The aim was to identify the pressure at which AlAuO2 (R-3m) has a density of 9.585 g/cm³, within 0.020 g/cm³. To this end, PBE calculations were carried out with Quantum ESPRESSO. No runs are possible at settings other than 0, 1.5, 3 and 6 GPa.

The first calculation, performed at 0 GPa, yielded 9.382 g/cm³.

The value obtained so far was too low. Since pressure raises the density, the search moved to 1.5 GPa, which gave 9.485 g/cm³.

The target is reached at about 3.0 GPa according to a straight line through the last two results. At 3 GPa, the closest available setting, 9.582 g/cm³ was found.

The deviation from the target of 9.585 g/cm³ is smaller than the tolerance, and the search was stopped at this point.